## Which pressure gives Ga2GeBi2Te7 (P3m1) the wanted density

Search over the pressure for Ga2GeBi2Te7 (P3m1), target density 7.889 g/cm³, tolerance 0.050 g/cm³. Method r2SCAN+rVV10, program VASP. The calculations can be done at 0, 1.5, 3 and 6 GPa and at no other settings.

Starting at 0 GPa, the result is 6.960 g/cm³. Current value: too low. Since pressure raises the density, the next setting is 3 GPa. Result: 7.495 g/cm³. A linear estimate gives about 5.2 GPa. Run at 6 GPa, nearest possible: 7.895 g/cm³. That meets the target 7.889 g/cm³ within tolerance. Search stopped after three runs.